A series of MACE-MPA-0 calculations in MACE was undertaken to establish the biaxial strain in the (001) plane at which the density of YHfRu2 (P4/mmm) lies within 0.030 g/cm³ of 10.526 g/cm³. It should be noted that results can be obtained only at -3.6, -2.4, -1.2 and 0 %.

The initial run was made at -1.2 % and produced 10.713 g/cm³.

It is established that stretching a crystal usually lowers its density. Given that the value so far is too high, the next setting to examine is 0 %, and its result is 10.537 g/cm³. This lies within the tolerance of the target, and the search is concluded after two runs.